Screening crystals of space group Cm for a chosen mean nearest-neighbour distance

We have 11 crystals of space group Cm, and we want the one whose mean nearest-neighbour distance comes to 2.8221 Å, give or take 0.0200 Å. Each candidate gets its own r2SCAN calculation in the unnamed code.

For every candidate we already know the mean atomic mass, listed below.

<table>
<tr><th>candidate</th><th>mean atomic mass (u)</th></tr>
<tr><td>Cu2GeS3</td><td>49.32</td></tr>
<tr><td>Mg3Al2SnO8</td><td>26.68</td></tr>
<tr><td>NaLi2TaSe3S</td><td>60.85</td></tr>
<tr><td>GePb3TeSe3</td><td>132.34</td></tr>
<tr><td>Zn4Cd2TeSe2S3</td><td>72.34</td></tr>
<tr><td>Y2HfNbO7</td><td>51.02</td></tr>
<tr><td>ZnHg3Te2S2</td><td>123.31</td></tr>
<tr><td>LuY3O6</td><td>53.77</td></tr>
<tr><td>Al2In3SbN4</td><td>57.62</td></tr>
<tr><td>Cd3SeS2</td><td>80.05</td></tr>
<tr><td>Nb4As3P</td><td>78.42</td></tr>
</table>

We can use a trend from earlier results: among crystals of space group Cm, the mean atomic mass and the mean nearest-neighbour distance mostly rise together. So when the mean nearest-neighbour distance should be larger, we pick a candidate whose mean atomic mass is higher.

We start with ZnHg3Te2S2, and its mean nearest-neighbour distance comes out as 2.5476 Å. With the value below the target, GePb3TeSe3 is tried next for its higher mean atomic mass of 132.34 u. The result is 2.8194 Å. So this crystal is the one we wanted, and we are done.